Target: a density of 7.018 g/cm³ (within 0.010 g/cm³) for TaAlGe2O6 (Fm-3m). The pressure is varied and each setting is calculated with LDA in GPAW 26.7.0. The answer is limited to the computed settings, which are 0, 2, 4, 6 and 8 GPa.

The search begins at 0 GPa with a result of 6.836 g/cm³.
The value so far is too low. Since pressure raises the density, the next run uses 2 GPa, which gives 6.900 g/cm³.
A linear estimate through the last two points gives about 5.7 GPa, so the next run is at 6 GPa. It yields 7.021 g/cm³.
This value is close enough to 7.018 g/cm³, so no further runs are needed. Total: three runs.